The question is at what pressure the lattice parameter c of Ge2TeS (P4/mmm) equals 5.7319 Å, give or take 0.0090 Å. Each run is a PBE calculation in CP2K. Calculations can be done at 0, 1.5, 3 and 6 GPa and at no other setting.

Run one is at 6 GPa and yields 5.6051 Å. So far the result is too low. We know that pressure usually shortens the lattice parameters. That points to 1.5 GPa, which gives 5.7274 Å. Close enough to the target of 5.7319 Å. The search ends after two runs.